Search among crystals that contain oxygen for a crystal with a specified band gap

To identify a crystal with a band gap of 2.32 eV (tolerance 0.20 eV) among 10 crystals that contain oxygen, HSEsol calculations were run in VASP 6.6.1 for one candidate at a time. Prior to these calculations, the structures were relaxed with LDA.

Known values of the mean atomic mass for all candidates were as follows.

| candidate | structure | mean atomic mass (u) |
|---|---|---|
| YTaSi2O8 | I-4m2 | 38 |
| Ba2TaBiO6 | P4/mmm | 76 |
| Ba2ScTaO6 | P4/mmm | 60 |
| CuScO2 | P6_3/mmc | 35 |
| Ta3VO10 | Pm | 54 |
| PbTiO3 | P4mm | 61 |
| ScAlBi2O6 | R3 | 59 |
| NaLiO | P6_3/mmc | 15 |
| GaCuO2 | P6_3/mmc | 41 |
| Sr2HfRuO6 | P4/mcc | 55 |

Earlier results for crystals that contain oxygen showed that those with a higher mean atomic mass mostly had a smaller band gap. This guided the choice of candidates.

1. Starting with Sr2HfRuO6, we obtained 0.00 eV.
2. The value was below the target. A crystal with a lower mean atomic mass, CuScO2 at 35 u, was calculated next and yielded 3.71 eV.
3. A linear estimate from the two most recent results put the target near a mean atomic mass of 42 u. The closest remaining candidate was GaCuO2, with 41 u, which yielded 2.62 eV.
4. As the last result was too high, the search moved to a higher mean atomic mass and took Ta3VO10 (54 u), giving 2.25 eV.

With this result, the crystal that was looked for had been found.